For a set of 12 crystals of space group P2/m, a candidate with a band gap of 4.485 eV, within 0.200 eV, was sought. The calculations were performed with FLEUR and PBE, one candidate at a time. All calculations were performed on geometries previously relaxed with PBE+D3(BJ).

The following table gives the known mean atomic mass for each candidate.

```
candidate,mean atomic mass (u)
ZrTiSn2Te8,116.4
GeSnSe4,84.5
MgZnCl4,38.6
TiPtS4,61.9
ZrPtS4,69.1
HfTaSe4,112.6
NbSnSe2S2,72.3
GeSnSe2S2,68.9
MgZnI4,99.5
CaMgCd2Cl8,47.7
PtSnS4,73.7
HfVTe4,123.3
```

Candidates were selected with the help of earlier results for crystals of space group P2/m, which show that a higher mean atomic mass mostly coincides with a smaller band gap.

The search was started with HfVTe4, giving 0.000 eV.

As the value was too low, CaMgCd2Cl8 was taken next because of its lower mean atomic mass of 47.7 u. A value of 3.817 eV was obtained.

The result lay below the target. Accordingly, a candidate with a lower mean atomic mass was selected, namely MgZnCl4 (38.6 u), which gave 4.363 eV.

This crystal is therefore the one that was sought, and the search was ended.